Reaching a set density in PdSe2 (P2_1/c) by adjusting the biaxial strain in the (010) plane

This section searches for the biaxial strain in the (010) plane at which PdSe2 (P2_1/c) has a density of 6.52 g/cm³, within 0.01 g/cm³. The runs use rVV10 in the unnamed code. No values are stored for settings other than -3, -2, -1 and 0 %.

The search opens with a run at 0 %, which gives 6.42 g/cm³. The value so far is too low. Since stretching a crystal usually lowers its density, the next run uses -1 %, which gives 6.52 g/cm³. That result is close enough to 6.52 g/cm³, and the search stops after two runs.